The goal here is to find the pressure at which Sn2Se6C (C222) has a change in volume per atom of -5.376 %, within 0.500 %. We answer this with PET-OMAD-S, using UPET. Keep in mind that the settings are fixed in advance. Only 1.5, 3, 4.5 and 6 GPa can be used.

A first calculation at 3 GPa yields -9.502 %.

This is too low, and a single run does not show which way to go. So a second run is made at 4.5 GPa. It gives -12.760 %.

If we draw a straight line through the last two results, it meets the target at roughly 1.1 GPa. We use the closest setting, 1.5 GPa, and obtain -5.357 %.

That is close enough to -5.376 %, and no further runs are needed.

Here is an overview of all the runs, given in the same order as they were made.

| pressure (GPa) | change in volume (%) |
|---|---|
| 3 | -9.502 |
| 4.5 | -12.760 |
| 1.5 | -5.357 |